Choosing the pressure that gives Zn2SeS (P3m1) a target band gap

The task: find the pressure at which Zn2SeS (P3m1) has a band gap of 2.78 eV, give or take 0.01 eV. Each trial is a GLLB-SC calculation run in GPAW 26.7.0. The structures used here were relaxed beforehand with PBEsol. The available settings are limited to 0, 0.5, 1, 1.5 and 2 GPa.

As a starting point we take 2 GPa, which gives 2.87 eV. We began at one end of the range and got a value above the target. The search can only continue in one direction now. Trying 1 GPa gives 2.81 eV. Using a linear estimate through the last two points gives about 0.50 GPa. The nearest setting is 0.5 GPa, and there the value is 2.78 eV. That is within the tolerance of the target, so no further runs are needed.